One of 11 crystals that contain calcium with an effective electron mass of 0.39 mₑ, within a tolerance of 0.03 mₑ, is sought. The candidates are calculated in turn with PBE, using GPAW. Prior to these calculations, the structures had been relaxed with PBEsol. The table below lists the band gap of the candidates, as obtained in earlier calculations.

| candidate | band gap (eV) |
|---|---|
| CaLa2TiO6 (P2_1/c) | 3.313 |
| CaCu2SnSe4 (I-42m) | 0.352 |
| CaSe (rock salt) | 2.003 |
| BaCaHf2O6 (Amm2) | 3.836 |
| CaAlSnBO6 (R3) | 2.965 |
| CaBe2P2 (P-3m1) | 0.716 |
| CaPbS2 (R-3m) | 1.734 |
| CaZnSe2 (P3m1) | 1.394 |
| Ca2SbCl (P3m1) | 1.455 |
| CaSnO3 (cubic perovskite) | 1.810 |
| CaSe3C (R-3c) | 1.031 |

For crystals that contain calcium, a larger band gap has mostly been found to go with a larger effective electron mass in earlier results, and the choice of the next candidate is guided accordingly. A value of 0.27 mₑ results for CaPbS2, the first candidate. This result is too low, so a crystal with a larger band gap is taken next: CaSe, with a band gap of 2.003 eV. It gives 0.39 mₑ. This crystal is therefore the one that was sought, and the search ends.